**Search for a prescribed Young's modulus among crystals that contain aluminium**

Using UPET with PET-MAD-S 1.6, we screen 13 crystals that contain aluminium one by one for a Young's modulus of 339.28 GPa within 10.00 GPa.

From earlier calculations, the candidates have the following formation energies:

```
candidate  structure  formation energy (eV/atom)
Al2Sn      CdI2 type                       0.249
Al4CuW        I4/mmm                      -0.113
AlGa3F12       Im-3m                      -3.124
TiAl4Cu       I4/mmm                       0.019
Sc5AlN6         C2/m                      -2.053
Al6PN5          P3m1                      -1.336
Al2InBAs4        R3m                      -0.220
Al7Sb6As         R3m                      -0.294
TaAlC2          R-3m                      -0.271
AlIrMo6        P-4m2                      -0.183
TaAlRu2      Heusler                      -0.827
MgZrAlIr       F-43m                      -0.622
Ti4AlInN2      P-6m2                      -1.272
```

Earlier results for crystals that contain aluminium show that a higher formation energy mostly goes with a lower Young's modulus, which guides the choice. For TiAl4Cu, the first candidate, the Young's modulus is 94.68 GPa. Since the value lies below the target, we turn to Sc5AlN6, whose formation energy is lower at -2.053 eV/atom. It gives 394.99 GPa. A straight line through the last two results puts the target at a formation energy of about -1.669 eV/atom. Of the remaining candidates, Al6PN5 (-1.336 eV/atom) comes nearest and gives 230.04 GPa. No untried candidate has a formation energy between -2.053 eV/atom and -1.336 eV/atom, the interval implied by the results so far and by the rule guiding the search. The search therefore ends without a match. The closest result is 394.99 GPa, for Sc5AlN6.